# Exercise: choosing from crystals that contain lithium by volume per atom

We searched among 15 crystals that contain lithium for one with a volume per atom of 21.100 Å³, within 0.500 Å³, calculating the volume per atom of one candidate at a time with PBE in Quantum ESPRESSO 7.5. The table below listed the candidates with their mean atomic mass, which was known before the search began.

| candidate | mean atomic mass (u) |
|---|---|
| LiAg2 (P-3m1) | 74.23 |
| Li4NbBi2SbO12 (Imm2) | 42.62 |
| Li2MgMn3O8 (R-3m) | 23.64 |
| LiNbO3 (R3m) | 29.57 |
| Li2ZnSi2O6 (P2) | 21.04 |
| Li2Be2CS (P4mm) | 12.66 |
| LiPd2As (Heusler) | 73.68 |
| LiAlO2 (R3m) | 16.48 |
| Li2ZnSnS4 (I-4) | 40.78 |
| NaLiSeS (P3m1) | 35.24 |
| Li2AgAu (Heusler) | 79.68 |
| LiCuSi2B2 (P-3m1) | 24.71 |
| NaLiSc2Se4 (P4/mmm) | 54.47 |
| KLi2AuO2 (Imm2) | 46.99 |
| LiCoSe2 (R-3m) | 55.95 |

Among crystals that contain lithium, earlier results showed that the volume per atom was mostly larger where the mean atomic mass was higher. The search followed this trend.

We began with Li2ZnSnS4 and obtained 21.902 Å³. Being too high, the result led to the choice of LiNbO3, a crystal with a lower mean atomic mass of 29.57 u, which yielded 12.713 Å³. The last value fell short of the target, so NaLiSeS, with its higher mean atomic mass of 35.24 u, was calculated next, giving 21.355 Å³. The result was within the tolerance of the target, which identified this crystal as the one sought.